### Search among crystals of two elements for a set minimum direct gap

The aim is to find, among 9 crystals of two elements, one with a minimum direct gap of 1.2 eV to within 0.1 eV. Each candidate is calculated in turn with PBE+D3 in Quantum ESPRESSO 7.5. Before these calculations, all structures were relaxed with a different method, PBE+D3(BJ).

The mean atomic masses of the candidates, known in advance, are:

| candidate | structure | mean atomic mass (u) |
|---|---|---|
| Bi2Se3 | R-3m | 131.0 |
| SiS2 | CdI2 type | 30.7 |
| SO2 | Pmc2_1 | 21.4 |
| InS | P-6m2 | 73.4 |
| HgS | P3_221 | 116.3 |
| InTe | P6_3/mmc | 121.2 |
| CdCl2 | P-4m2 | 61.1 |
| CdCl2 | fluorite | 61.1 |
| SbBr3 | C2/m | 90.4 |

Candidates are chosen using a trend seen in earlier results for crystals of two elements. Those with a higher mean atomic mass mostly show a smaller minimum direct gap.

We begin with SO2, which gives 4.2 eV. The result exceeds the target. We move to a higher mean atomic mass and take HgS (116.3 u), which yields 1.2 eV. This crystal falls within the tolerance and is therefore the match. The search took two runs.